The question here is at which uniaxial strain along x the volume per atom of PtTe2 (P-3m1) reaches 22.66 Å³, within 0.03 Å³. Calculations with PBEsol in the unnamed code are used to answer it. Calculations are available only at the following settings: -1.5, -1, -0.5, 0, +0.5, +1 and +1.5 %.

We begin at 0 % and obtain 23.01 Å³. With the result too high, we can rely on a simple physical fact: stretching a crystal usually gives it more volume. The setting that this suggests next is -1 %, and it gives 22.78 Å³. A straight line through the last two runs reaches the target at about -1.52 %. The nearest available setting is -1.5 %, which gives 22.67 Å³. This is within the tolerance, so the search ends here after three runs.